Using ABINIT at the PBEsol level, we search for the biaxial strain in its plane that brings the mean nearest-neighbour distance of WS2 (single layer) to 2.4042 Å within 0.0006 Å. We considered exclusively the values 0, +0.5, +1 and +2 %.

We start at 0 % and obtain 2.4011 Å.

At this stage the result is too low. It is known that stretching a crystal usually moves its atoms apart. The search therefore moves to +0.5 %, which yields 2.4043 Å.

Agreement with the target of 2.4042 Å is within the tolerance, which concludes the search after two runs.